The transverse speed of sound as a criterion for choosing among crystals that contain oxygen

This section searches 10 crystals that contain oxygen for a transverse speed of sound of 5.599 km/s, with a tolerance of 0.100 km/s. The calculations use r2SCAN+D3(BJ)-ATM in the unnamed plane-wave code and proceed candidate by candidate. The table below lists the volume per atom of each candidate, as known from earlier calculations.

```json
[
  {"candidate": "LaTaSi2O8 (I-4m2)", "volume per atom (Å³)": 11.7},
  {"candidate": "SrCaHf2O6 (Cmmm)", "volume per atom (Å³)": 13.3},
  {"candidate": "MgZn3Sn2O8 (R-3m)", "volume per atom (Å³)": 11.4},
  {"candidate": "Ba2TaAlO6 (P4/mmm)", "volume per atom (Å³)": 12.8},
  {"candidate": "SnSiO4 (F-43m)", "volume per atom (Å³)": 22.1},
  {"candidate": "Si3SnO8 (Immm)", "volume per atom (Å³)": 8.8},
  {"candidate": "SnO2 (rutile)", "volume per atom (Å³)": 12.0},
  {"candidate": "KBa4Bi3O (I4/mcm)", "volume per atom (Å³)": 37.7},
  {"candidate": "Al2O3 (R-3c)", "volume per atom (Å³)": 8.4},
  {"candidate": "KLaHf2O6 (P4/mmm)", "volume per atom (Å³)": 13.8}
]
```

Among crystals that contain oxygen, a larger volume per atom has in earlier results mostly gone together with a lower transverse speed of sound. The search draws on this tendency.

The first candidate is MgZn3Sn2O8. Its transverse speed of sound comes out as 3.082 km/s. Too low a result points to a crystal with a smaller volume per atom. The choice is Al2O3, with 8.4 Å³. It yields 6.465 km/s. Through the two latest results we draw a straight line, which meets the target near a volume per atom of 9.2 Å³. We take Si3SnO8, with 8.8 Å³, and obtain 5.606 km/s. This meets the target of 5.599 km/s within the tolerance. The crystal sought has been found after three runs.